**Crystals of three elements screened by maximum zone-centre phonon frequency without LO shift**

The task is to find, among 9 crystals of three elements, one with a maximum zone-centre phonon frequency without LO shift of 185.82 cm⁻¹, within 20.00 cm⁻¹. Candidates are calculated one after another with PBE+D4 in the unnamed code. From earlier calculations we already know the mean nearest-neighbour distance of every candidate, as the following table shows.

| candidate | structure | mean nearest-neighbour distance (Å) |
|---|---|---|
| Ga2TeSe | R3m | 2.505 |
| GaInN2 | R-3m | 2.193 |
| Cd2TeSe | R3m | 2.691 |
| Zn2TeSe | R3m | 2.498 |
| In2TeSe | R3m | 2.754 |
| KLiSe | P4/nmm | 2.859 |
| Al2TeSe | R3m | 2.548 |
| Hg2TeSe | R3m | 2.711 |
| MgZn2O3 | P-3m1 | 2.127 |

The choice is guided by earlier results for crystals of three elements, in which a larger mean nearest-neighbour distance mostly goes with a lower maximum zone-centre phonon frequency without LO shift. First, Hg2TeSe is calculated, with a result of 158.45 cm⁻¹. The result lies below the target, so we pick Cd2TeSe, whose mean nearest-neighbour distance of 2.691 Å is smaller. Its result is 175.00 cm⁻¹. That is within the tolerance, so the search ends with this crystal.